For Ga4AsP3 (Amm2), we search for the pressure that yields a minimum direct gap of 1.23 eV within 0.01 eV, running PBE calculations in the unnamed code. Only the settings 0, 1.5, 3 and 6 GPa enter the calculations, so the answer must come from among them.

The first run, at 0 GPa, gives 1.11 eV. With the first run at the edge of the range and its value too low, every remaining candidate lies on one side. The search turns to 3 GPa and obtains 1.33 eV. Drawing a straight line through the two latest results puts the target near 1.6 GPa. At 1.5 GPa, the closest setting on offer, the result is 1.23 eV. This is within the tolerance of the target value, so the search ends.